# Minimum direct gap as a selection criterion for crystals of space group I-42m that contain oxygen

This section describes a search among 9 crystals of space group I-42m that contain oxygen for a minimum direct gap of 1.57 eV, with a tolerance of 0.09 eV. Calculations are performed with AM05 in VASP 6.6.1, one candidate at a time. The geometries are those obtained from an earlier relaxation with r2SCAN.

The following table gives the known mean atomic mass of every candidate.

| candidate | mean atomic mass (u) |
|---|---|
| SrZrAl2O6 | 32.88 |
| SrAl2SnO6 | 35.63 |
| ZrHf2SnO8 | 57.91 |
| SrTiAl2O6 | 28.54 |
| SrHfAl2O6 | 41.61 |
| LaLuSc2O6 | 49.98 |
| LaLuAl2O6 | 46.38 |
| BaHfAl2O6 | 46.58 |
| SrCaTi2O6 | 31.94 |

The choice of candidates is guided by earlier results for crystals of space group I-42m that contain oxygen, in which a higher mean atomic mass mostly goes with a larger minimum direct gap. The first candidate is LaLuSc2O6, for which a minimum direct gap of 3.43 eV is obtained. This result is above the target, so a crystal with a lower mean atomic mass is taken next: SrCaTi2O6, whose mean atomic mass is 31.94 u. It gives 2.14 eV. A lower mean atomic mass is sought in the next candidate because the last result lies above the target. This leads to SrTiAl2O6, with 28.54 u, which gives 1.62 eV. This is within the tolerance around the target of 1.57 eV, so this crystal is the one sought. The search is ended after three runs.